# Searching over share of In replaced by Al for a target transverse speed of sound in In6As5P (Cm)

The task is to find the share of In replaced by Al at which In6As5P (Cm) has a transverse speed of sound of 2.9 km/s. A result within 0.1 km/s counts. We use PBE in the unnamed plane-wave code. Keep in mind that we cannot pick any setting we like. Runs exist for 33.3, 66.7, 83.3 and 100 % and nothing else.

We begin with a run at 83.3 %. It returns 3.2 km/s. Too high. We need a second point to see which way the value moves. At 33.3 % it is 2.5 km/s. A linear estimate from the last two runs puts the target near 62 %. We take the closest setting we have, 66.7 %. The result is 2.9 km/s. That is within the tolerance, so the search ends.